# Setting the in-plane stress of Pd4Se3S5 (R3) by adjusting the biaxial strain in the (0001) plane

At what biaxial strain in the (0001) plane does Pd4Se3S5 (R3) reach an in-plane stress of −2.15 GPa, to within 0.20 GPa? Calculations with r2SCAN in VASP answer this. Any answer must be taken from the settings that can actually be run, which are -1.6, -0.8, +0.8 and +1.6 %.

The search begins with a run at +0.8 %, giving 1.05 GPa. As more stretching needs more tensile stress, and the result so far is too high, −0.8 % is tried next. It yields −1.09 GPa. From a straight line through the last two runs, the target should lie near −1.59 %. A run at −1.6 %, the nearest setting on offer, gives −2.23 GPa. That is within the tolerance, and the search is complete.

Summary of runs, earliest first:

| strain (%) | in-plane stress (GPa) |
|---|---|
| 0.8 | 1.05 |
| −0.8 | −1.09 |
| −1.6 | −2.23 |